# ZnS (zinc blende): setting the volume per atom by share of S replaced by Se

At which share of S replaced by Se does the volume per atom of ZnS (zinc blende) reach 21.473 Å³, within 0.200 Å³? We answer this with Stillinger-Weber calculations in LAMMPS. Runs are only possible at the settings 0, 25, 50, 75 and 100 %.

We start at 100 % and obtain 22.773 Å³. 50 % is tried next and gives 21.487 Å³. It was the only direction left, because the first run used an extreme setting and its value was too high. This matches the target of 21.473 Å³ within tolerance. The search stops after two runs.